The target is an effective electron mass of 1.339 mₑ with a tolerance of 0.040 mₑ, among 12 crystals that contain tantalum. Calculations use PBEsol in SIESTA 5.4.2, one candidate at a time. The geometries come from a prior relaxation with PBE.

From earlier calculations, the candidates have the following minimum direct gaps:

```
candidate,structure,minimum direct gap (eV)
Ba2TaAlO6,P4/mmm,1.272
TaNbO5,Pmm2,2.166
Ta2O5,Pmm2,2.528
Ta3N5,Cmcm,1.365
TaNbAg2O6,C2,1.497
YTaO4,P2_1/c,3.751
ScTaO4,P2_1/c,3.590
Na2TaNbO6,R3,2.560
TaSbO4,Cmmm,0.999
Ta3NbO10,Pmm2,2.345
Ta2O5,Cm,2.971
Sr2ScTaO6,P4/mmm,1.438
```

The choice follows a trend from earlier results for crystals that contain tantalum: where the minimum direct gap is larger, the effective electron mass is mostly larger as well.

1. The first candidate is TaNbO5, with an effective electron mass of 0.555 mₑ.
2. Since the value falls short of the target, we pick ScTaO4, with a larger minimum direct gap of 3.590 eV. Its result is 1.361 mₑ.

That matches the target of 1.339 mₑ, and the search among the crystals stops here.